**Setting the c-axis Drude plasma energy of Ga2Au (antifluorite) by strain along [001] under uniaxial stress**

This search determines the strain along [001] under uniaxial stress that brings the c-axis Drude plasma energy of Ga2Au (antifluorite) to 7.563 eV (tolerance 0.030 eV). Each run is an r2SCAN calculation in the unnamed plane-wave code. Runs are available only at -2.4, -1.2, +1.2 and +2.4 %.

A first calculation at +1.2 % yields 7.910 eV. Too high, but one run gives no direction. A second run at -1.2 % yields 7.583 eV. This meets the target of 7.563 eV within the allowed deviation. No further runs are needed.